We want to know at which strain along [11-20] under uniaxial stress the band gap of AlN (wurtzite) comes to 5.891 eV, give or take 0.010 eV. The calculations were done with G0W0@PBE in VASP. The structures used here come from an earlier relaxation with PBEsol, not with the method used for these values. Keep in mind that we can run it at -1.5, -0.75, 0, +0.75 and +1.5 %, and at no other setting.

At 0 %, the first calculation gave 5.786 eV. This is below the target, but a single run doesn't show which way to move. A second run at +0.75 % gave 5.728 eV. A straight line through the last two runs reaches the target at about −1.36 %. The nearest setting available is −1.5 %, which gave 5.898 eV. This result is close enough to 5.891 eV, so no further runs are needed. The search took three runs in total.